Target: a change in volume per atom of −6.01 % for CoRuSi4 (P4/mmm), within 0.30 %, reached by adjusting the pressure. Method: PBE, in Quantum ESPRESSO. The possible settings for a run are limited to 4, 8, 12 and 16 GPa, so the answer has to be found among these values.

A first calculation at 4 GPa returns −2.21 %. The value obtained at the extreme setting used first is too high. This leaves only the settings on one side to be examined, beginning with 8 GPa, for which the calculation gives −4.09 %. Assuming a straight-line dependence through the last two runs, the target would be met at about 12.1 GPa. At 12 GPa, the nearest available setting, the result is −5.82 %. That is within the tolerance, and no further run is needed.